### Selection by formation energy within a set of crystals that contain potassium

Among 10 crystals that contain potassium, the crystal with a formation energy of -1.51 eV/atom, within 0.10 eV/atom, was searched for by calculating candidates individually with LDA in Quantum ESPRESSO.

Earlier calculations provide the volume per atom of each candidate. These are collected in the following table.

```
candidate     structure  volume per atom (Å³)
KTlO2              R-3m                 14.92
KScO2              R-3m                 12.90
K2CdSe2O6          R-3m                 15.13
KNbO3               R3m                 12.40
KAlTe2           I4/mcm                 29.51
K2Zn3TeN2        P6/mmm                 23.70
K2Li8TaNbO10         P1                 10.28
KZn2Al2          I4/mmm                 20.29
KAg2BN2          I4/mmm                 13.97
KBaTi2O6         P4/mmm                 11.98
```

For crystals that contain potassium, previous calculations indicate that those with a larger volume per atom mostly also have a higher formation energy, and the next candidate was chosen on this basis.

1. We began with K2Zn3TeN2, for which the formation energy was calculated to be -0.28 eV/atom.
2. To lower the value, a candidate with a smaller volume per atom was selected. KZn2Al2, with 20.29 Å³, gave 0.10 eV/atom.
3. KZn2Al2 did not follow the expected trend and moved the result away from the target. Since the volume per atom evidently does not account for everything, further candidates were calculated. Since the value was too high, KNbO3 was calculated next, its volume per atom of 12.40 Å³ being smaller. The result was -2.90 eV/atom.
4. Linear estimation from the two most recent results points to a volume per atom of about 16.06 Å³. Among the remaining crystals, K2CdSe2O6, with 15.13 Å³, is closest and gave -1.53 eV/atom.

As the value lies within the tolerance, this is the crystal sought, found after four runs.